At which biaxial strain in the (001) plane does the density of SrSnO3 (Imma) reach 6.242 g/cm³, to within 0.010 g/cm³? Calculations with rigid-ion Morse in LAMMPS can answer that. Here the choice is restricted: a run can be set up at -1.5, -0.75, 0, +0.75 and +1.5 %, but nowhere else.

A first calculation is made at 0 %. It returns 6.311 g/cm³. It is well established that stretching a crystal usually lowers its density. Given that the current value is too high, +0.75 % is the natural next choice, and it yields 6.248 g/cm³. That is within the tolerance, so the search ends after two runs.